Tuning the lattice parameter b of AlB7N8 (Imm2) through the pressure

The aim is to find the pressure at which the lattice parameter b of AlB7N8 (Imm2) equals 24.019 Å to within 0.200 Å. I use PBE+D3(BJ) calculations carried out with VASP. I could only run calculations at 0, 2, 4 and 8 GPa, so the answer is restricted to these settings.

I start at 0 GPa and obtain 25.983 Å. At this point my result was too high. It is known that pressure usually shortens the lattice parameters, so the next setting I chose was 4 GPa, and it yielded 23.899 Å. The result agrees with 24.019 Å within the tolerance, which concluded the search. In total I made two runs.